So here's the problem: for VCu3S4 (P-43m), what share of S replaced by Se gives a formation energy of −0.59 eV/atom, to within 0.01 eV/atom? We'll work it out with PBE calculations in VASP 6.6.1. We can only run the calculation at a fixed set of settings, namely 0, 25, 50, 75 and 100 %.

We start at 0 % and get −0.61 eV/atom.

So the opening run was at the edge of the range, and it gave too low a value. There is no room to go further out, which means every remaining candidate is on one side. We take 25 % next and get −0.59 eV/atom.

This is close enough to the target of −0.59 eV/atom, and we can stop.